Rhenium-doped crystals: looking for a suitable substitution energy

I looked for one of 10 rhenium-doped crystals with a substitution energy of 4.93 eV within 0.20 eV, calculating the candidates one by one with PBEsol in the unnamed plane-wave code.

The candidates' distances to the site's neighbours, from calculations done earlier, are set out in this table:

| candidate | crystal structure | defect | mean distance to neighbours (Å) |
|---|---|---|---|
| FeNi3 | Cu3Au type | Re-doped, cell of 32 atoms | 2.5024 |
| Nb3W | Pmmm | Re-doped, −0.8% biaxial strain in the (100) plane, cell of 32 atoms | 2.7611 |
| ZnS | wurtzite | Re-doped, cell of 48 atoms | 2.2883 |
| Co | hcp | Re-doped, cell of 36 atoms | 2.4773 |
| GaN | wurtzite | Re-doped, cell of 36 atoms | 2.0061 |
| ZrHfWMo3 | R3m | Re-doped, cell of 24 atoms | 2.6531 |
| MnAl12 | Im-3 | Re-doped, cell of 52 atoms | 2.6957 |
| CdTe | zinc blende | Re-doped, cell of 32 atoms | 2.5689 |
| Pd | fcc | Re-doped, cell of 27 atoms | 2.6962 |
| CrSi2 | I4/mmm | Re-doped, cell of 27 atoms | 2.5357 |

Among rhenium-doped crystals, a larger distance to the site's neighbours usually goes with a lower substitution energy, at least in earlier results. That steered which candidates I picked. I started with Re-doped GaN, which came out at 5.23 eV. That is too high, so the next candidate had a larger distance to the site's neighbours: Re-doped ZnS, at 2.2883 Å. It gave 5.01 eV. This crystal fits the target, so no further candidates needed checking.